Using PET-OMAD-S in UPET, we look for the pressure that brings the lattice parameter a of Sb (R-3m) to 4.278 Å, within 0.004 Å. Now, runs can be done at 0, 1, 2, 3 and 4 GPa, but not at any other setting.

We start at 1 GPa, which gives 4.297 Å. What we have so far is too high. Physics helps here: pressure usually shortens the lattice parameters. Following that, the next setting is 3 GPa, and it gives 4.255 Å.

Drawing a straight line through the last two points puts the target near 1.9 GPa, so we go to 2 GPa, the closest available setting, and get 4.276 Å. That is close enough, and with three runs made the search is finished.